One at a time, 13 crystals of space group P4/mmm are calculated with PW91 in Quantum ESPRESSO until one gives a mean nearest-neighbour distance of 2.3265 Å within 0.0300 Å.

The table below lists the known mean atomic mass of every candidate.

```
candidate  mean atomic mass (u)
SnPbTeS                   121.4
ZrHfN2                     74.4
PdIr                      149.3
ZrHfCN                     73.9
HfTaCN                     96.4
La2PN                      80.7
AgPt                      151.5
YGaN2                      46.7
TiAl                       37.4
ZrNbN2                     53.0
ZrTiC2                     40.8
Pb2TeS                    143.5
ZrSiC2                     35.8
```

Earlier results for crystals of space group P4/mmm indicate that those with a higher mean atomic mass mostly have a larger mean nearest-neighbour distance, which is used to guide the search.

First in line is La2PN, with a mean nearest-neighbour distance of 2.8635 Å. Since the value is too high, ZrSiC2 is tried next, having a lower mean atomic mass of 35.8 u. It yields 2.2426 Å. A straight line through the last two results puts the target at a mean atomic mass of about 41.9 u. Closest among those left is ZrTiC2 (40.8 u), which gives 2.2649 Å. Since the value is too low, YGaN2 is tried next, having a higher mean atomic mass of 46.7 u. It yields 2.3290 Å. Since this agrees with the target of 2.3265 Å, the search ends with this crystal.